**Identification of a crystal with a specified density among crystals that contain carbon**

The task was to find which of 11 crystals that contain carbon has a density of 12.24 g/cm³, within 0.20 g/cm³. The density was calculated for one candidate at a time with PBE in the unnamed plane-wave code. For all candidates, the mean atomic mass was available beforehand, as listed below.

\begin{tabular}{lr}
\hline
candidate & mean atomic mass (u) \\
\hline
Ti5C (P6/mmm) & 41.9 \\
ScPdC4 (F-43m) & 33.2 \\
LiAgC (P4/mmm) & 42.3 \\
Hf4C (P4/mmm) & 145.2 \\
YPtC2N2 (P-1) & 56.0 \\
Y2RhC3 (P6\_3/mmc) & 52.8 \\
Zr2C (P4\_2/mnm) & 64.8 \\
CO2 (P4\_2/nmc) & 14.7 \\
Sc3C (P6\_3/mmc) & 36.7 \\
Mo4C3 (R-3m) & 60.0 \\
SnC4 (P-3m1) & 33.4 \\
\hline
\end{tabular}

For crystals that contain carbon, earlier results indicated that the density was mostly higher where the mean atomic mass was higher. The search made use of this.

A first calculation for Mo4C3 returned 8.72 g/cm³. To bring the value up, a higher mean atomic mass was needed. Zr2C, at 64.8 u, was calculated and returned 6.27 g/cm³. Against expectation from the mean atomic mass, the result for Zr2C moved away from the target. The search was continued. Since the value fell short of the target, Hf4C was chosen for its higher mean atomic mass of 145.2 u. The result was 12.34 g/cm³. This crystal fulfilled the target, 12.24 g/cm³, and the search ended after three runs.